I looked for a crystal among 13 crystals that contain sulfur whose minimum direct gap is 2.02 eV, allowing 0.10 eV either way, using r2SCAN in the unnamed plane-wave code on one candidate at a time.

Each candidate is listed with its mean atomic mass, known beforehand.

```
candidate   structure  mean atomic mass (u)
Ba3Zr2S7       I4/mmm                  68.2
Ba4Se3S5           P1                  78.9
MgS            P6_3mc                  28.2
Zn3Cd2SeS4      I-4m2                  62.8
Zn3CdSO3           Pm                  48.6
MgZn4S5         I-4m2                  44.6
In2Ag2SeS3         C2                  77.6
MoSnS4            I-4                  57.1
SnS2            Fd-3m                  60.9
InS              Pnnm                  73.4
MgCdS2         P4/mmm                  50.2
Ag2SnSeS2      Cmc2_1                  79.6
Mg6TeSeS4        P3m1                  40.1
```

The choice is guided by earlier results for crystals that contain sulfur, where a higher mean atomic mass has mostly come with a smaller minimum direct gap. My first calculation is for Ag2SnSeS2. The result is 0.46 eV. The value falls short, so the next candidate is MoSnS4, with the lower mean atomic mass of 57.1 u. I get 0.28 eV. Against the rule of thumb, MoSnS4 takes the value further from the target. So the mean atomic mass is not the only factor, and the search continues. To bring the value up I go to a lower mean atomic mass: MgS at 28.2 u gives 4.14 eV. The last two results define a straight line that reaches the target at a mean atomic mass of about 44.1 u. Of the candidates not yet calculated, MgZn4S5 (44.6 u) is closest, and its result is 2.89 eV. Too high, so I move to a higher mean atomic mass and pick MgCdS2 (50.2 u). The result is 2.03 eV. I stopped here, since this crystal fits the target of 2.02 eV.